The aim is to find, among 10 crystals of space group C2/m, one with a minimum direct gap of 1.115 eV, to within 0.100 eV. Candidates are calculated one after another with PBEsol, using the unnamed code. The table below collects the mean nearest-neighbour distance for every candidate, as found in earlier calculations.

```
candidate	mean nearest-neighbour distance (Å)
NbGaO4	1.884
NbInO4	1.940
GeSnO4	1.788
Na2Cu2TeO6	2.011
SrTaNO2	2.118
Mg3Zn2O5	2.106
Sc2Si2O7	1.713
NbAlO4	1.861
Pb7Te2S5	2.966
GaInCu2O4	1.890
```

For crystals of space group C2/m, earlier results suggest that mean nearest-neighbour distance and minimum direct gap move in opposite directions: a larger mean nearest-neighbour distance usually means a smaller minimum direct gap. This is how the candidates are chosen. The search begins with NbGaO4, whose minimum direct gap is 3.837 eV. The result is too high. We move to a crystal with a larger mean nearest-neighbour distance, SrTaNO2 (2.118 Å), which gives 1.156 eV. The result is within the tolerance. This is the crystal we were searching for.